This experiment searches 11 crystals of space group Immm for an effective electron mass of 0.31 mₑ, allowing 0.02 mₑ either way. Each candidate is calculated separately with PBEsol, using the unnamed code. The band gap of each candidate is known from earlier calculations and is listed in the table below.

```json
[
  {"candidate": "KNa2Cl3", "band gap (eV)": 4.9},
  {"candidate": "Mg2VO3", "band gap (eV)": 1.1},
  {"candidate": "NaLiCu2O2", "band gap (eV)": 1.5},
  {"candidate": "Sc4GaN5", "band gap (eV)": 0.3},
  {"candidate": "Si3GeO8", "band gap (eV)": 3.8},
  {"candidate": "Mg3Cd2O5", "band gap (eV)": 1.4},
  {"candidate": "Mg2SnSe3", "band gap (eV)": 0.5},
  {"candidate": "Mg3ZnF8", "band gap (eV)": 5.4},
  {"candidate": "CsO", "band gap (eV)": 1.7},
  {"candidate": "Na4AgBr2F3", "band gap (eV)": 1.6},
  {"candidate": "Zr4HfO10", "band gap (eV)": 3.4}
]
```

For crystals of space group Immm, earlier results suggest that the band gap and the effective electron mass mostly rise together. Candidates with a larger band gap are therefore expected to have a larger effective electron mass. We start with Mg3ZnF8. Its effective electron mass comes out as 0.52 mₑ. The value is too high. We move to a smaller band gap and take Si3GeO8 (3.8 eV), which gives 0.42 mₑ. A straight line through the last two results puts the target at a band gap of about 2.0 eV. Of the remaining candidates, CsO comes nearest (1.7 eV), and it gives 0.57 mₑ. The rule of thumb fails for CsO, whose result moved away from the target. The band gap is not all that counts, and further candidates are tried. Because the last result exceeds the target, Sc4GaN5 is taken next for its smaller band gap of 0.3 eV. Its result is 0.27 mₑ. A linear estimate from the last two results places the target near a band gap of 0.5 eV. The closest remaining candidate is Mg2SnSe3, with 0.5 eV, which yields 0.31 mₑ. That is within the tolerance, so this is the crystal the search was meant to find.